At which share of Zn replaced by Cd does the Poisson's ratio of Zn3WN4 (Pmn2_1) reach 0.3494 within 0.0020? Determined by calculations with PET-OMat-S in UPET. The available settings are limited to 16.7, 66.7, 83.3 and 100 %.

At 83.3 % the value is 0.3451.

The value is too low, and the direction is not yet known. A second run at 66.7 % gives 0.3401.

The last two runs, joined by a straight line, put the target near 98 %. At 100 %, the closest setting available: 0.3498.

The search is complete after three runs, as this result lies within tolerance.